The aim is the thickness of a film with (10-10) faces at which Ti4Al2CN (P-3m1) has a density of states near the Fermi level of 0.65 states/eV per atom (tolerance 0.01 states/eV per atom). Runs were done with PBE in CP2K. The input structures are PBEsol-relaxed. There are no runs outside 5.2, 7.8, 10.4 and 13 Å, so intermediate settings cannot be checked.

At 10.4 Å the result is 0.71 states/eV per atom. Too high. With a single point the direction is unknown, so a second run at 7.8 Å: 0.72 states/eV per atom. Wrong direction. Going to the other side, at 13 Å, gives 0.64 states/eV per atom. The target was 0.65 states/eV per atom, and this result is within the tolerance, which ends the search.

All runs described above, in the order they were made:

```
thickness (Å),DOS within 0.2 eV of the Fermi level (states/eV per atom)
10.4,0.71
7.8,0.72
13,0.64
```